This memo describes a search among 11 crystals of space group P-31m for a crystal whose maximum zone-centre phonon frequency without LO shift is 253.67 cm⁻¹, within 20.00 cm⁻¹. Each candidate is calculated in turn with SevenNet-l3i5 in SevenNet.

Previous calculations provide the volume per atom for all candidates, summarised here.

| candidate | volume per atom (Å³) |
|---|---|
| Y6O | 26.916 |
| Ag2Au7 | 18.086 |
| Ta5WN6 | 10.813 |
| MgPbSb4O12 | 13.684 |
| Sc6O | 20.288 |
| Ag2Pd7 | 15.906 |
| Ta5CrN6 | 10.660 |
| Zr10AlCd6Sn | 21.978 |
| ZnPbSb4O12 | 13.704 |
| CdPbSb4O12 | 14.371 |
| Zr10AlIn6Sn | 22.328 |

For crystals of space group P-31m, earlier results indicate that the maximum zone-centre phonon frequency without LO shift is mostly lower where the volume per atom is larger. The choice of candidates follows this trend. The search begins with CdPbSb4O12. Its maximum zone-centre phonon frequency without LO shift is 639.57 cm⁻¹. This is too high, so the next candidate has a larger volume per atom: Zr10AlIn6Sn, whose volume per atom is 22.328 Å³. It gives 272.01 cm⁻¹. The result lies within the tolerance, which makes this the crystal the search set out to find.